For SiGe2Sn (P31m), the biaxial strain in the (0001) plane is varied until the calculated strain normal to the plane equals −0.91 % within 0.10 %. All runs use PET-OMat-S in UPET 0.3.1. Calculations are available only at the settings -3, -1.5, +1.5 and +3 %.

The first run, at +1.5 %, gives −0.46 %.

The value so far is too high. Since a crystal that is stretched in a plane usually gets thinner across it, the next run used +3 %, which gave −0.86 %. That result is within the tolerance, and the search is complete after two runs.